This entry seeks the strain along [010] under uniaxial stress at which SiGeN2O (Cm) has a volume per atom of 12.50 Å³. A deviation of 0.02 Å³ is accepted. The runs use PET-OMAD-S+D3(BJ) in UPET 0.3.1. Runs are available only at the following settings: -1.5, 0, +1.5 and +3 %.

A first calculation at 0 % yields 12.55 Å³. The result up to now is too high. The relevant fact is that stretching a crystal usually gives it more volume. This points toward −1.5 %. At −1.5 % the value is 12.43 Å³. Between −1.5 % and 0 % there is no further setting. Their results enclose the target of 12.50 Å³. Each misses the tolerance. The best available result is 12.55 Å³, from 0 %. Interpolating linearly gives about −0.6 % for the target.